Among 9 crystals of space group Pna2_1, the aim is to find one whose formation energy equals -0.85 eV/atom to within 0.08 eV/atom. Candidates are calculated one after another with PBEsol in VASP 6.6.1. For all candidates, the mean atomic mass is already available, as listed below.

| candidate | mean atomic mass (u) |
|---|---|
| CdSb2 | 118.6 |
| MgSiSb2 | 74.0 |
| MgZnO2 | 30.4 |
| MgSiAs2 | 50.6 |
| MgGeSb2 | 85.1 |
| AlAgO2 | 41.7 |
| MgCl2 | 31.7 |
| LiGaSe2 | 58.7 |
| MgGeAs2 | 61.7 |

Among crystals of space group Pna2_1, a higher mean atomic mass mostly goes with a higher formation energy, according to earlier results. The search makes use of this. Starting with MgZnO2, the formation energy is found to be -2.11 eV/atom. Because the result is too low, MgSiSb2 is calculated next. Its mean atomic mass of 74.0 u is higher, and it yields -0.01 eV/atom. A linear estimate from the last two results puts the target near a mean atomic mass of 56.6 u. The nearest remaining candidate is LiGaSe2 (58.7 u), which yields -0.88 eV/atom. The crystal therefore meets the requirement, and no further candidate is examined.